Which of 8 crystals of space group P-3c1 that contain oxygen has a mean nearest-neighbour distance of 1.743 Å, within 0.002 Å? The mean nearest-neighbour distance is calculated for one candidate at a time with PBE in VASP. The candidates and their known mean atomic masses appear in the table.

```
candidate   mean atomic mass (u)
CaIn2Si2O8                 34.91
BaSc2Si2O8                 31.65
CaSc2Si2O8                 24.17
MgSc2Si2O8                 22.95
Sc2CdSi2O8                 29.73
CaGa2Si2O8                 27.98
Ta2Fe4O9                   48.62
CaAl2Si2O8                 21.40
```

Among crystals of space group P-3c1 that contain oxygen, a higher mean atomic mass has mostly gone with a larger mean nearest-neighbour distance in earlier results. The search uses this to choose among the candidates.

1. Starting with BaSc2Si2O8, we obtain 1.777 Å.
2. The value lies above the target. A lower mean atomic mass is called for, and CaGa2Si2O8, at 27.98 u, gives 1.720 Å.
3. The last two results define a straight line. It reaches the target at a mean atomic mass of roughly 29.46 u, so Sc2CdSi2O8, at 29.73 u, is next. Its value is 1.743 Å.

This value is close enough to the target of 1.743 Å. The search among the crystals ends here.